# Matching of a target surface energy within a set of films with (100) faces that contain selenium

Calculations with LDA in CP2K 2026.2 are used to find, among 8 films with (100) faces that contain selenium, a crystal whose surface energy equals 0.7 J/m² to within 0.1 J/m². Only one candidate is calculated at a time.

The following table lists the mean nearest-neighbour distance of the candidates as determined in earlier calculations.

| candidate | crystal structure | film | mean nearest-neighbour distance (Å) |
|---|---|---|---|
| Sc2GeTe2Se2(100) | Imm2 | 5.6 Å | 2.5850 |
| GaInSeS(100) | Pmn2_1 | 5.8 Å | 2.3605 |
| CuSe2(100) | Pnnm | 9.9 Å | 2.3770 |
| ScBSe3(100) | I-4m2 | 5.4 Å | 2.2122 |
| Sc2GeTe3Se(100) | Imm2 | 8.6 Å | 2.6589 |
| Sn2TeSe(100) | C2/m | 7.1 Å | 2.8490 |
| ZnCd4Se2S3(100) | Imm2 | 6.2 Å | 2.4165 |
| Sn2SeS(100) | Pmn2_1 | 4.1 Å | 2.6359 |

In earlier results for films with (100) faces that contain selenium, the mean nearest-neighbour distance and the surface energy mostly change in opposite directions. This relation, limited to films with (100) faces that contain selenium, served as a guide in the search.

1. A first calculation is performed for Sn2TeSe(100) and yields a surface energy of 0.5 J/m².
2. With the result below the target, Sc2GeTe3Se(100) is selected next for its smaller mean nearest-neighbour distance of 2.6589 Å. This yields 0.4 J/m².
3. For Sc2GeTe3Se(100), the deviation from the target increased rather than decreased, indicating that the mean nearest-neighbour distance does not fully account for the result. The search proceeds nonetheless. Since the value is too low, the search moves to a smaller mean nearest-neighbour distance. For CuSe2(100), with 2.3770 Å, 0.7 J/m² is obtained.

This is within the tolerance of the target, 0.7 J/m², and this crystal is therefore identified as the one sought. The search ended after three runs.